## Screening crystals of space group Pmc2_1 for a chosen value of density of states near the Fermi level

Among 9 crystals of space group Pmc2_1, I searched for one with a density of states near the Fermi level of 0.30 states/eV per atom, to within 0.01 states/eV per atom, calculating candidates one by one with PBE in FLEUR MaX-R8.1. Before these calculations I relaxed the structures with PBEsol. Below are the candidates with their known mean atomic mass.

| candidate | mean atomic mass (u) |
|---|---|
| TiAl2Ni | 40.13 |
| Ni2SiGe | 54.53 |
| Pt2SiGe | 122.72 |
| ZrHfSi2 | 81.47 |
| NiPtSiGe | 88.62 |
| CoCuSi2 | 44.66 |
| ZrTiSi2 | 48.82 |
| Pd2SiGe | 78.39 |
| GaNi2Bi | 99.02 |

For crystals of space group Pmc2_1, earlier results suggest that the density of states near the Fermi level is mostly lower when the mean atomic mass is higher. I pick the next candidate with this in mind. The first run, on Pd2SiGe, gives 0.28 states/eV per atom. The result is too low. Next is Ni2SiGe, whose mean atomic mass is lower at 54.53 u, and it gives 0.28 states/eV per atom. Too low, so I move to a lower mean atomic mass and pick ZrTiSi2 (48.82 u). The result is 0.29 states/eV per atom. The result is close enough to 0.30 states/eV per atom, which makes this the crystal I was after.